Finding the pressure that gives BaZrCuO4 (I4mm) the wanted mean nearest-neighbour distance

The task is to find the pressure that brings the mean nearest-neighbour distance of BaZrCuO4 (I4mm) to 2.091 Å, within 0.003 Å, using PBE in SIESTA. Before guessing, remember that the setting can only be 0, 2, 4 and 8 GPa, because those are the runs we are able to do.

At 0 GPa, the first calculation comes out at 2.115 Å. With the value too high, and given that pressure usually brings the atoms closer together, the next setting to try is 2 GPa. It gives 2.107 Å. Right direction, but not far enough yet. Next is 4 GPa, further along, with 2.100 Å. Put a straight line through the last two results and it crosses the target around 6.6 GPa. The closest setting on offer is 8 GPa, which gives 2.086 Å. Neither 4 GPa nor 8 GPa gets within the tolerance, even though 2.091 Å lies between their results and they are neighbouring settings. So no setting fits. 8 GPa is the nearer one at 2.086 Å, and a straight-line estimate gives about 6.6 GPa.